Exercise: find the strain along the line at right angles to a shortest lattice vector under uniaxial stress for which the mean nearest-neighbour distance of GaTlTe2 (single layer) equals 2.6934 Å to within 0.0004 Å. We use PBEsol, as implemented in GPAW. The allowed settings are -1.5, -0.75, 0, +0.75 and +1.5 %, and no others.

We begin at -1.5 %. The result is 2.6871 Å.

Physics helps here: stretching a crystal usually moves its atoms apart. The current value is too low. So we move to -0.75 %. Its result is 2.6903 Å.

A straight line through the last two runs reaches the target at about -0.02 %. The nearest available setting is 0 %. It gives 2.6936 Å.

That is close enough to 2.6934 Å. No further run is needed.